For ZrSiO4 (P2/c), the pressure yielding a mean nearest-neighbour distance of 1.806 Å to within 0.001 Å is sought. PET-MAD-S 1.6 calculations with UPET are used for this purpose. The accessible settings were limited to 0, 1.5, 3 and 6 GPa, and no intermediate values were considered.

At 0 GPa, a value of 1.808 Å is obtained.

3 GPa was tried next, because the value so far was too high and pressure usually brings the atoms closer together. It gave 1.804 Å.

A straight line through the last two runs reaches the target at about 1.5 GPa. The nearest available setting, 1.5 GPa, gives 1.806 Å.

The target of 1.806 Å is thus met within the tolerance, and no further runs were required.